For YSc7N8 (P2/m), we search for the biaxial strain in the (001) plane that gives a density of 4.738 g/cm³, with a tolerance of 0.020 g/cm³. The calculations use PBEsol in Quantum ESPRESSO. The available settings are -4.5, -3, -1.5 and 0 %. Nothing in between can be computed.

The first setting is 0 %, which gives 4.640 g/cm³.

It helps to remember that stretching a crystal usually lowers its density. Our value is too low, so -3 % is the next setting on the right side, and it gives 4.864 g/cm³.

From the last two runs, a linear estimate puts the target at roughly -1.3 %. We run at -1.5 %, as close as we can get, and obtain 4.750 g/cm³.

That falls within the tolerance, so the search is finished.